Which of the aluminium vacancies has the wanted defect formation energy

Which of 12 aluminium vacancies has a defect formation energy of 6.132 eV, within 0.300 eV? The defect formation energy is calculated with PET-OMat-S in UPET 0.3.1, one candidate at a time.

The table below lists the outward shift of the neighbours of every candidate, taken from earlier calculations.

| candidate | crystal structure | defect | mean outward shift of neighbours (Å) |
|---|---|---|---|
| Sc2AlInN4 | P3m1 | Al vacancy, cell of 31 atoms | 0.3 |
| Al2PtIr | P4/mmm | Al vacancy, cell of 31 atoms | 0.0 |
| TiNbAl12W2 | Pmmm | Al vacancy (site 1 of 6), cell of 31 atoms | 0.0 |
| Al3Pd2 | C2/m | Al vacancy (11-fold site), −1.5% biaxial strain in the (11-20) plane, cell of 29 atoms | 0.0 |
| Nb2Al | P6_3/mmc | Al vacancy, cell of 35 atoms | -0.2 |
| Al2AsP | P3m1 | Al vacancy (next to 1 As and 3 P), cell of 31 atoms | 0.0 |
| ScAl5N6 | R3 | Al vacancy (site 2 of 3), cell of 23 atoms | 0.3 |
| Al4PN3 | Pm | Al vacancy (site 4 of 4), +1.5% biaxial strain in the (001) plane, cell of 31 atoms | 0.4 |
| AlInB2P4 | R3m | Al vacancy, cell of 31 atoms | -0.3 |
| Al4CuRh | I422 | Al vacancy, cell of 23 atoms | 0.0 |
| Al3Cu2 | P-3m1 | Al vacancy (6-fold site), cell of 44 atoms | -0.1 |
| ZrHfAl4C5 | R3m | Al vacancy (site 2 of 4), cell of 32 atoms | 0.1 |

Earlier results for aluminium vacancies show that those with a larger outward shift of the neighbours mostly have a higher defect formation energy. This guides the choice.

The search starts with the Al vacancy in Al2PtIr, which gives 1.795 eV.

To bring the value up, we pick a crystal whose outward shift of the neighbours is larger: the Al vacancy in Sc2AlInN4, at 0.3 Å. The result is 7.694 eV.

The result is above the target. We therefore turn to a crystal with a smaller outward shift of the neighbours, namely the Al vacancy in ZrHfAl4C5 (0.1 Å), and obtain 5.943 eV.

No further crystals need to be checked, since this one is within the tolerance of the target.